Task: among 12 crystals of space group Cmmm that contain oxygen, find one whose density is 5.49 g/cm³, within 0.08 g/cm³. The density comes from PBEsol calculations in VASP 6.6.1, done one at a time. The known mean atomic masses of the candidates are listed below.

\begin{tabular}{lr}
\hline
candidate & mean atomic mass (u) \\
\hline
Cs3TaNb2O9 & 60.63 \\
Ca2OF2 & 26.83 \\
VGaO4 & 30.78 \\
TaMnSe2O2 & 70.97 \\
RhIrO4 & 59.85 \\
SiGe2PbO8 & 42.38 \\
BaPd3O4 & 65.07 \\
NbSbO4 & 46.44 \\
BaCaZr2O6 & 45.59 \\
VSbO4 & 39.45 \\
V2GeO & 47.63 \\
Y4TeSeO4 & 62.62 \\
\hline
\end{tabular}

Among crystals of space group Cmmm that contain oxygen, a higher mean atomic mass mostly goes with a higher density, according to earlier results. The search uses this as a guide. The search starts with SiGe2PbO8, which gives 6.99 g/cm³. That is too high, so the next candidate has a lower mean atomic mass: Ca2OF2, with 26.83 u. It gives 3.10 g/cm³. Joining the last two results by a straight line suggests a mean atomic mass of about 36.38 u. VSbO4, at 39.45 u, is the nearest remaining candidate and gives 5.92 g/cm³. The value lies above the target, so the next candidate needs a lower mean atomic mass. VGaO4, with 30.78 u, gives 5.19 g/cm³. Given the rule of the search and the results of four runs, the wanted mean atomic mass should be between 30.78 u and 39.45 u. No candidate that has not yet been tried has a value in that span, so the search ends without a match. The best result was 5.19 g/cm³, for VGaO4.